**The biaxial strain in the (100) plane required for a given volume per atom of B4AsN3 (Pmm2)**

This entry determines the biaxial strain in the (100) plane at which B4AsN3 (Pmm2) attains a volume per atom of 7.63 Å³, within a tolerance of 0.01 Å³. The calculations use PBEsol and were run in GPAW 26.7.0. Calculations can be performed only at the following settings: -0.5, 0, +0.5 and +1 %.

The initial run is made at 0 %. It gives 7.53 Å³. The value obtained so far is too low. Since stretching a crystal usually gives it more volume, the next run is made at +0.5 %, which gives 7.58 Å³. Drawing a straight line through the two most recent results, one expects the target at roughly +1.00 %. At +1 %, the nearest setting to this, the value is 7.63 Å³. This value lies within the tolerance, so no further runs are needed.